## Tuning the minimum optical phonon frequency of SiGeO4 (Cmmm) through the strain along [001] under uniaxial stress

The aim is to find the strain along [001] under uniaxial stress that brings the minimum optical phonon frequency of SiGeO4 (Cmmm) to 222.4 cm⁻¹ within 6.0 cm⁻¹. We calculate this with rigid-ion Morse in LAMMPS 22 Jul 2025. We compute this quantity only at -1.2, 0, +1.2 and +2.4 %.

The search begins at 0 %, which yields 189.1 cm⁻¹. Being too low, this result needs a second run to indicate the direction. At −1.2 %, we obtain 220.6 cm⁻¹. With this value inside the tolerance around the target of 222.4 cm⁻¹, the search concludes.